### Share of Co replaced by Ru as a handle on the mean nearest-neighbour distance of Co3Rh (P-6m2)

The task is to find the share of Co replaced by Ru that brings the mean nearest-neighbour distance of Co3Rh (P-6m2) to 2.491 Å, within 0.010 Å, using SevenNet-0 in SevenNet 0.13.0. Our options for the calculation are 0, 22.2, 55.6, 77.8 and 100 %. Any answer has to be one of these.

Our first run is at 100 %, and it returns 2.692 Å.

Look at where we started: an end of the range, and the value was already too high. Only one direction is left, so we go to 77.8 %, which gives 2.610 Å.

A straight line through the last two runs hits the target at about 46 %. The nearest available setting is 55.6 %, and there we get 2.574 Å.

Drawing a straight line through these two points, the target falls at roughly 4 %. We go to 0 %, the closest setting we can use, and get 2.484 Å.

Here the result is inside the tolerance, and the search is done after four runs.